# Finding the biaxial strain in the (10-10) plane that gives AlBAsN (R3m) the wanted volume per atom

Task: find the biaxial strain in the (10-10) plane at which the volume per atom of AlBAsN (R3m) reaches 12.230 Å³, within 0.020 Å³. Calculations use PBEsol in VASP. The calculations cover -2.25, -1.5, -0.75 and 0 %. No other settings are available.

The first run is at 0 %. It gives 12.383 Å³. The last result was too high. The next step follows because stretching a crystal usually gives it more volume. It is -1.5 %, which gives 12.089 Å³.

The last two points, joined by a straight line, hit the target near -0.78 %. Next run: -0.75 %. Result: 12.236 Å³. This falls within the tolerance, and the search is done.